To see where the volume per atom of SnC3 (P-4m2) comes to 9.977 Å³ within 0.005 Å³, I varied the strain along [001] under uniaxial stress and calculated each case with PET-OMAD-S+D3(BJ) in UPET 0.3.1. Of all the settings, only -1.6, -0.8, 0, +0.8 and +1.6 % are open to me for runs.

I started at −1.6 % and got 9.923 Å³. The last result was too low, and since stretching a crystal usually gives it more volume, −0.8 % was the sensible next setting. That run gave 9.950 Å³. From a linear estimate based on the last two results, the target should lie near 0.00 %. I ran the closest available setting, 0 %, and got 9.979 Å³. This meets the target of 9.977 Å³ within the tolerance, and I ended the search after three runs.